The question is at which strain along [0001] under uniaxial stress the Fermi velocity of AlCu (WC type) reaches 8.36 ×10⁵ m/s, within 0.01 ×10⁵ m/s. We answer it with PBEsol calculations in FLEUR MaX-R8.1. The crystal structures were relaxed beforehand with PBE, a different method from the one used here. The settings we can actually compute are -2.25, -1.5, -0.75 and 0 %, and no others.

Run one, at 0 %: 8.51 ×10⁵ m/s.

The first run used an end of the available range and gave a value above the target. Only settings on one side remain, so −0.75 % is run next. It gives 8.48 ×10⁵ m/s.

Good direction, not there yet. Going further to −2.25 % gives 8.37 ×10⁵ m/s.

That is inside the tolerance. No further runs are needed.